We want the mean nearest-neighbour distance of NbB2 (P6/mmm) to be 1.9957 Å, within 0.0008 Å, and vary the pressure to get there. The calculations use rev-vdW-DF2 in CP2K. The calculations are limited to 0, 2, 4, 6 and 8 GPa, and no other settings are possible.

Starting at 2 GPa, the value comes out as 2.0041 Å.

Current value: too high. Because pressure usually brings the atoms closer together, the search moves toward 6 GPa. Result: 1.9956 Å. The result falls within the tolerance. No further runs are needed.